This search looks for the biaxial strain in the (11-20) plane that brings the maximum zone-centre phonon frequency without LO shift of ZnSiN2 (P3m1) to 973 cm⁻¹, to within 2 cm⁻¹, using PBE calculations in VASP. Only the settings 0, +1, +2 and +3 % are supported for runs.

A first calculation at 0 % gives 985 cm⁻¹. With the first run at an end of the range and its value too high, only one direction is left to explore. The workflow continues with +2 %: 957 cm⁻¹. Drawing a straight line through the last two results puts the target near +0.9 %. The next run uses +1 % and gives 972 cm⁻¹. That lies within the tolerance, which ends the search.

For reference, the runs described above appear below in the order of execution.

```
strain (%)  max. phonon at Γ, no LO shift (cm⁻¹)
0                                            985
2                                            957
1                                            972
```